This search aimed to find, among 14 crystals that contain thallium, one whose elastic constant C33 came within 6.00 GPa of 147.74 GPa. Each candidate was calculated in turn with SevenNet-l3i5 using SevenNet. For each candidate, the mean nearest-neighbour distance from earlier calculations is collected in the table below.

| candidate | structure | mean nearest-neighbour distance (Å) |
|---|---|---|
| KTlI2 | P-3m1 | 3.58 |
| KTlBr2 | P-3m1 | 3.38 |
| NaEuTl2 | P4/mmm | 3.36 |
| InTlP2 | R3m | 2.59 |
| Tl2CO | P3m1 | 2.26 |
| YGaTl | P-62m | 2.95 |
| AlTlCdTe4 | I-4 | 2.74 |
| InTlAs2 | P-4m2 | 2.71 |
| LiTlAg2 | I4/mmm | 2.99 |
| AlTlSiO4 | P6_3 | 1.86 |
| Nb4TlO5F | P4/mmm | 2.21 |
| TlBiSeS | P4/mmm | 2.98 |
| LiTlIr2 | P6_3/mmc | 2.62 |
| In2TlP3 | P3m1 | 2.58 |

Among crystals that contain thallium, earlier results had shown that a larger mean nearest-neighbour distance was mostly accompanied by a lower elastic constant C33. I used this to choose the next candidate.

The first candidate was AlTlSiO4, whose elastic constant C33 came out as 180.45 GPa. This was too high, so a crystal with a larger mean nearest-neighbour distance was tried next: Nb4TlO5F, with a mean nearest-neighbour distance of 2.21 Å. It gave 150.45 GPa. With this result the crystal being looked for had been found, after two runs.